The goal is a density of 8.32 g/cm³, to within 0.10 g/cm³, among 10 crystals that contain nitrogen. Candidates are calculated one after another with LDA in Quantum ESPRESSO.

The candidates and their known mean atomic mass:

| candidate | structure | mean atomic mass (u) |
|---|---|---|
| TaRuN | P4/nmm | 99 |
| MgGeN2 | P3m1 | 31 |
| Nb4CN3 | P3m1 | 53 |
| ZrTiN | Pmn2_1 | 51 |
| Al5InN6 | P-3m1 | 28 |
| Nb4Al2CN | P-3m1 | 56 |
| Nb2CN | R-3m | 53 |
| Ge3N4 | I-43d | 39 |
| ZrTiMo2N4 | Pmm2 | 48 |
| ZrTiN2 | P-6m2 | 42 |

Earlier results for crystals that contain nitrogen show that those with a higher mean atomic mass mostly have a higher density. This guides the choice of candidates.

1. We start with Al5InN6 and obtain 5.26 g/cm³.
2. Too low, so next comes a crystal with a higher mean atomic mass: ZrTiN, at 51 u. It gives 6.24 g/cm³.
3. Below the target. Next is Nb4CN3, whose mean atomic mass is higher at 53 u, with a result of 8.30 g/cm³.

This crystal is the one sought, and the search ends here.